It is to be determined at which biaxial strain in the (001) plane the density of Sc3CoC4 (Immm) reaches 4.552 g/cm³, within 0.010 g/cm³. This is answered by calculations with PET-MAD-S 1.6 in UPET 0.3.1. Only the settings -2, -1, 0, +1 and +2 % are available for runs.

The first run is made at −2 % and gives 4.687 g/cm³.

The next setting is 0 %, since the value so far is too high and stretching a crystal usually lowers its density. The run with 0 % returns 4.558 g/cm³.

This result is accepted as within the tolerance, and the search is concluded.